In this example we search for a value of the biaxial strain in the (11-20) plane. At that value, the minimum direct gap of LaCuO2 (R-3m) should be 5.031 eV, give or take 0.010 eV. We use r2SCAN0 in VASP for every run. The structures used here were not relaxed with the same method. They were relaxed beforehand with HSE06. Keep in mind that only a few settings are available. They are -3, -1.5, 0, +1.5 and +3 %.

We begin at 0 %. The first run gives 5.069 eV. This value is too high. One run does not tell us which way to go. So we make a second run at −1.5 %, which gives 5.007 eV. The search ends without a match. The target is 5.031 eV. It lies between the results for −1.5 % and 0 %, which are neighbouring settings. Neither result is within the tolerance. −1.5 % comes closest, with 5.007 eV. By linear interpolation, the target would be reached at about −0.9 %.